# Selection of a crystal of prescribed effective hole mass from crystals of space group R-3 that contain oxygen

We search 9 crystals of space group R-3 that contain oxygen for one with an effective hole mass of 1.905 mₑ within 0.040 mₑ, calculating effective hole mass with PBE in FLEUR MaX-R8.1 for one candidate at a time. Geometries were taken from a preceding PBEsol relaxation. Previously calculated minimum direct gaps for all candidates are as follows.

```
candidate,minimum direct gap (eV)
MgGeO3,4.145
ScAlBi2O6,2.710
La4Hf3O12,4.305
Li2VSbO6,2.017
LiBiO3,1.478
Li2SbPO6,2.431
Li2NbBiO6,1.770
SiSn3O8,1.418
MgSnO3,3.029
```

Candidates are ordered using a trend found earlier for crystals of space group R-3 that contain oxygen, in which a larger minimum direct gap mostly goes with a smaller effective hole mass.

Initial candidate: MgSnO3, with 1.850 mₑ.

The result is too low. Next is a crystal with a smaller minimum direct gap: ScAlBi2O6, with 2.710 eV. It gives 1.344 mₑ.

Contrary to the rule, the result for ScAlBi2O6 is further from the target. Minimum direct gap therefore does not fully control the result. Since the value is too low, a crystal with a smaller minimum direct gap comes next. That is Li2NbBiO6, at 1.770 eV, and it yields 2.002 mₑ.

A linear estimate in minimum direct gap gives about 1.909 eV. The best match left is Li2VSbO6 (2.017 eV), with 1.892 mₑ.

As this result lies within tolerance of the target value, this crystal is the one sought.